### Selecting from crystals of space group P3m1 by density

Target: a density of 5.198 g/cm³, within 0.100 g/cm³. Candidates: 17 crystals of space group P3m1. Method: PET-OMAD-S in UPET 0.3.1, one candidate per run.

We already know the mean atomic mass of all candidates. The table shows it.

```
candidate,mean atomic mass (u)
YSc2Ga3N6,39.34
MgZnHgTe3,112.18
Mg2HgAsP,71.02
Zn3HgSeS3,71.49
MgCd2TeSe2,89.11
AlGaB2P4,30.28
ZnCd3Se4,89.81
AlGaInSb3,96.13
Zn3HgTe4,113.39
AlIn3As4,83.89
ZnHgO2,74.49
Cd3HgTe4,131.03
ZnPbSe2,107.63
Zn3BeS4,41.67
AlBSb2,70.33
ZnHgSeS,94.25
CaMg2BiAs,74.52
```

Among crystals of space group P3m1, those with a higher mean atomic mass mostly have a higher density, according to earlier results. The search uses this trend. First, ZnPbSe2: the density is 6.141 g/cm³. This is too high, so a crystal with a lower mean atomic mass is next: AlIn3As4, with 83.89 u. It gives 5.186 g/cm³. This crystal is the one sought, and the search stops.